Calculations with LDA, performed in GPAW 26.7.0, were used to establish at which biaxial strain in the (001) plane the strain normal to the plane of LaAlSi (I4_1md) came to -1.449 % within a tolerance of 0.100 %. The calculations were restricted to -2.4, -1.2, +1.2 and +2.4 %, and no other settings were available.

At +1.2 %, the initial calculation yielded -0.757 %. The current value was too high, and because a crystal that is stretched in a plane usually gets thinner across it, the search turned to the side this implied. At +2.4 % the result was -1.396 %. As this was within the tolerance, the search stopped at that point.